The question was which biaxial strain in the (001) plane brings the minimum direct gap of KTaO3 (cubic perovskite) to 2.920 eV, give or take 0.002 eV. I answered it with PBE runs in CP2K. We can only run it at -1.6, -0.8, 0, +0.8 and +1.6 %.

I started at +0.8 %. That gave 2.857 eV. That is too low. One run doesn't tell which way to go, so I ran a second one at +1.6 %. It gave 2.807 eV. A linear estimate from the last two runs puts the target near -0.21 %. I used 0 %, the closest setting available. The result was 2.903 eV. The last step moved toward the target without reaching it. A run further along, at -0.8 %, gave 2.920 eV. This lies within the tolerance of the target. The search took four runs.

For reference, this is the full list of runs in the order they were done.

<table>
<tr><th>strain (%)</th><th>minimum direct gap (eV)</th></tr>
<tr><td>0.8</td><td>2.857</td></tr>
<tr><td>1.6</td><td>2.807</td></tr>
<tr><td>0</td><td>2.903</td></tr>
<tr><td>-0.8</td><td>2.920</td></tr>
</table>